This entry identifies which of 12 crystals of three elements has a mean nearest-neighbour distance of 1.8597 Å, within 0.0300 Å. It calculates the mean nearest-neighbour distance for one candidate at a time with PBEsol in the unnamed code.

The candidates and their known mean atomic masses are as follows.

| candidate | mean atomic mass (u) |
|---|---|
| Mn2NCl (Cm) | 40 |
| LaAu2Ge2 (I4/mmm) | 136 |
| AlCo2Cu (C2/c) | 52 |
| Ta3WMo2 (Amm2) | 153 |
| K3TaO8 (I-42m) | 36 |
| Ta2NbC3 (I4/mmm) | 82 |
| HfSnO4 (Cmmm) | 60 |
| TiSi3C4 (P3m1) | 23 |
| WGeO5 (Amm2) | 48 |
| CaTeO4 (Cmcm) | 39 |
| Ni3PtAs8 (R-3) | 81 |
| Pb3SeS2 (P-3m1) | 127 |

In earlier results for crystals of three elements, the mean nearest-neighbour distance is mostly larger when the mean atomic mass is higher. The candidates are chosen with this in mind.

The search starts with CaTeO4, whose mean nearest-neighbour distance comes out at 1.9070 Å. That is too high, so the next candidate has a lower mean atomic mass: K3TaO8, with a mean atomic mass of 36 u. It gives 1.8325 Å. The crystal therefore fits the target, which ends the search.